## Crystals of space group Pnma that contain oxygen: search by band gap

Which of the 11 crystals of space group Pnma that contain oxygen has a band gap of 5.5 eV, to within 0.1 eV? Calculations with PBE in GPAW answer this, taking one candidate at a time. Structures: relaxed with PBEsol prior to these calculations.

Values of mean atomic mass, already known for all candidates, are as follows.

| candidate | mean atomic mass (u) |
|---|---|
| Al2SiO5 | 20.26 |
| SrHfO3 | 62.82 |
| Al2SnO5 | 31.58 |
| GaHO2 | 25.68 |
| SiO2 | 20.03 |
| KSbO3 | 41.77 |
| SnSO4 | 35.79 |
| SrSnO3 | 50.87 |
| Al2O3 | 20.39 |
| SnSeO4 | 43.61 |
| SnTeO4 | 51.72 |

Among crystals of space group Pnma that contain oxygen, a higher mean atomic mass has in earlier results mostly gone with a smaller band gap. The choice of candidates follows this rule.

The first candidate is Al2SiO5, with a band gap of 5.2 eV.

The value is below the target, which calls for a lower mean atomic mass. SiO2, at 20.03 u, gives 5.4 eV.

The tolerance is met, and this crystal is the one looked for. The search took two runs.